**Li2O (antifluorite): setting the volume per atom by changing the share of O replaced by Se**

This search looks for the share of O replaced by Se at which the volume per atom of Li2O (antifluorite) comes to 8.9 Å³, within 0.5 Å³. Each run uses PBEsol in VASP. Only the values 0, 25, 75 and 100 % can be sampled in the calculations.

The first run, at 25 %, gives 10.3 Å³.

The value is too high. With one run, the direction is not yet known. A second run at 0 % gives 8.0 Å³. No setting meets the target. The settings 0 % and 25 % are neighbours, and the target of 8.9 Å³ lies between their results. Neither result is within the tolerance. The closest is 0 %, with 8.0 Å³. A straight line between the two results reaches the target at about 10 %.